### The biaxial strain in the (001) plane that gives W2MoSi5Ge (Fmm2) a chosen mean nearest-neighbour distance

For W2MoSi5Ge (Fmm2), the aim is to locate the biaxial strain in the (001) plane at which the mean nearest-neighbour distance equals 2.587 Å within 0.001 Å. The runs below were done with PET-OMAD-S in UPET. For this question the available runs cover 0, +0.8, +1.6 and +2.4 % only.

The opening run is made at +2.4 % and comes out at 2.580 Å.

The opening run sat at the end of the available range and fell short of the target. Only one direction is left to try, so +1.6 % follows, with a result of 2.586 Å. The result lies within the allowed deviation from the target, so the search ends after two runs.